## Selection among crystals of space group I4/mmm by longitudinal speed of sound

The task is to find which of 10 crystals of space group I4/mmm has a longitudinal speed of sound of 5.92 km/s, within 0.20 km/s. The longitudinal speed of sound is calculated for one candidate at a time with r2SCAN in GPAW. Earlier calculations give the following values of mean nearest-neighbour distance for the candidates.

| candidate | mean nearest-neighbour distance (Å) |
|---|---|
| NbGe2 | 2.7665 |
| Li2NiH4 | 1.6870 |
| Al2Ru | 2.5903 |
| Al2Cu | 2.6176 |
| Au | 2.8811 |
| C | 1.5166 |
| NbAs2 | 2.7607 |
| Si | 2.3460 |
| BaLi2Se2 | 2.7551 |
| MoSi2 | 2.5889 |

Earlier results for crystals of space group I4/mmm show that those with a larger mean nearest-neighbour distance mostly have a lower longitudinal speed of sound. This guides the choice of candidates.

Starting with BaLi2Se2, the calculated longitudinal speed of sound is 4.03 km/s.

The result is too low. The next candidate therefore has a smaller mean nearest-neighbour distance: MoSi2, at 2.5889 Å, which gives 8.70 km/s.

A straight line through the last two results places the target at a mean nearest-neighbour distance of about 2.6878 Å. Of the remaining candidates, Al2Cu comes closest, at 2.6176 Å, and gives 5.73 km/s.

The result agrees with the target of 5.92 km/s within the tolerance, and this crystal is therefore the one that was sought.